Among 12 crystals of two elements, which one reaches a Debye temperature of 984.3 K, within 10.0 K? We calculate the Debye temperature with PET-OMAD-S in UPET, candidate by candidate.

The mean nearest-neighbour distance of every candidate is known from earlier calculations. Here they are.

| candidate | mean nearest-neighbour distance (Å) |
|---|---|
| SnC (rock salt) | 2.371 |
| CdTe (rock salt) | 2.997 |
| TiW4 (R-3m) | 2.701 |
| BP (wurtzite) | 1.953 |
| LiPt5 (P6/mmm) | 2.689 |
| LaTl3 (Cu3Au type) | 3.398 |
| ZnNi (P4/mmm) | 2.485 |
| CaPd (CsCl type) | 3.003 |
| Mg5Al3 (Amm2) | 2.976 |
| In2Cd (antifluorite) | 2.957 |
| GaRu (CsCl type) | 2.588 |
| PtPb (NiAs type) | 2.788 |

For crystals of two elements, mean nearest-neighbour distance and Debye temperature tend to move in opposite directions. A larger mean nearest-neighbour distance mostly means a lower Debye temperature. This trend steers the search. The search begins with Mg5Al3, which gives 247.2 K. The result is too low. BP has a smaller mean nearest-neighbour distance, namely 1.953 Å. It comes out at 981.0 K. This crystal is the one sought. The search took two runs.